# Finding the pressure for a set lattice parameter a in HfSeS (P-3m1)

At which pressure does the lattice parameter a of HfSeS (P-3m1) come to 3.60 Å, within 0.01 Å? Calculations with PET-OMat-S+D3(BJ) in UPET 0.3.1 answer this. Only the settings 0, 2, 4 and 8 GPa are available for this search.

The first run, at 0 GPa, gives 3.66 Å. The current value is too high. It is known that pressure usually shortens the lattice parameters. This points the search to 2 GPa, and the run there gives 3.63 Å. A linear estimate from the last two runs puts the target near 4.0 GPa. The run at 4 GPa, the closest setting available, gives 3.60 Å. This result is close enough to 3.60 Å, and the search ends after three runs.